Goal: find the biaxial strain in the (0001) plane at which the density of TiSe (NiAs type) is 6.405 g/cm³, give or take 0.020 g/cm³. The calculations are done with r2SCAN+rVV10 in the unnamed plane-wave code. The available settings are -2.4, -1.2, 0, +1.2 and +2.4 %, and no others can be run.

The first run, at 0 %, gives 6.208 g/cm³.
The value so far is too low. Since stretching a crystal usually lowers its density, the next setting to try is -2.4 %, and it gives 6.407 g/cm³.
With that, the result is inside the tolerance and no further runs are needed.